**Screening films that contain bromine for a target ionisation energy**

The aim was to identify, among 10 films that contain bromine, a crystal whose ionisation energy is 5.067 eV to within 0.060 eV, with each candidate calculated in turn by PBE in VASP.

The band gap of each candidate is known from earlier calculations and is listed in the following table.

| candidate | crystal structure | film | band gap (eV) |
|---|---|---|---|
| CsCdBr3(10-10) | P6_3/mmc | 13.7 Å | 3.1 |
| Na2BrF(110) | P4/mmm | 5.6 Å | 4.7 |
| CdBiS2Br(100) | C2/m | 13.2 Å | 0.8 |
| Mg3Br4F2(100) | I4/mmm | 3.9 Å | 2.4 |
| Na5Br4Cl(100) | I4/mmm | 4.2 Å | 3.9 |
| CsAuBr3(100) | I4/mmm | 7.9 Å | 1.4 |
| RbBr(110) | rock salt | 7.4 Å | 3.5 |
| CsAlBr4(001) | Pnma | 5.1 Å | 4.5 |
| Mg4PBr5(10-10) | P-62m | 13.6 Å | 2.2 |
| Cs2SnI4Br2(101) | I4/mmm | 6.8 Å | 0.8 |

Earlier results for films that contain bromine show that those with a larger band gap mostly have a higher ionisation energy. This guides the choice among the candidates.

For the first candidate, CsAlBr4(001), the calculation gives 6.752 eV.

Being too high, this led us to a candidate with a smaller band gap, namely CdBiS2Br(100) (0.8 eV), for which the calculation gives 5.086 eV.

This crystal is therefore the one that was looked for, and the search ends after two runs.